# Finding the biaxial strain in the (010) plane that gives TiW2MoSe8 (Pmm2) a chosen volume per atom

For TiW2MoSe8 (Pmm2), the volume per atom depends on the biaxial strain in the (010) plane. We look for the setting that gives 20.36 Å³, within 0.05 Å³, using PBE+D3(BJ) in VASP. Runs can only be made at -1, 0, +1 and +2 %.

The search begins at +2 %, and this run gives 20.68 Å³.

Here the result is too high. Since stretching a crystal usually gives it more volume, we can tell where to look rather than guess. The next run uses +1 %, and it yields 20.36 Å³. We are now within the tolerance, and the search is complete.